The task is to find, among 11 crystals of space group R-3m, one whose minimum direct gap is 0.82 eV to within 0.08 eV. Each candidate is calculated in turn with r2SCAN in VASP. The structures used here had already been relaxed with another method, r2SCAN+D3(BJ).

The mean atomic mass of all candidates is known beforehand and is given in the table.

```
candidate	mean atomic mass (u)
SnSe2	92.22
In2S3	65.16
HfSe2	112.14
ZrS2	51.78
CdCl2	61.10
ZrNCl	46.89
Bi2Te2S	141.04
TiS2	37.33
In2Se3	93.31
Sb2Te3	125.26
Bi2Te2Se	150.43
```

For crystals of space group R-3m, earlier results give a useful rule: the mean atomic mass and the minimum direct gap mostly move in opposite directions, so a higher mean atomic mass points to a smaller minimum direct gap. We let this guide the search.

We begin with In2S3, which gives 1.41 eV.

That is too high, so we turn to a crystal with a higher mean atomic mass: In2Se3, with 93.31 u. It gives 0.70 eV.

The linear estimate gives a mean atomic mass of about 88.55 u. The nearest candidate left is SnSe2, whose mean atomic mass is 92.22 u, and its result is 0.82 eV.

That is within the tolerance, so this crystal is the one we wanted.